Sought is the strain along [110] under uniaxial stress at which Cs2LiInCl6 (P4/mmm) has a minimum direct gap of 2.50 eV, within 0.01 eV. Calculations with HSE06@PBE in GPAW are used. Prior to these calculations, the structures had been relaxed with PBEsol. The settings available for runs are limited to 0, +1.2, +2.4 and +3.6 %.

The calculation at 0 % yields 2.54 eV.

With the end of the range already tried and found too high, the remaining settings all lay on one side. Of these, +1.2 % was chosen next. It gave 2.50 eV. This result lies within the tolerance of the target value, so no further runs were made.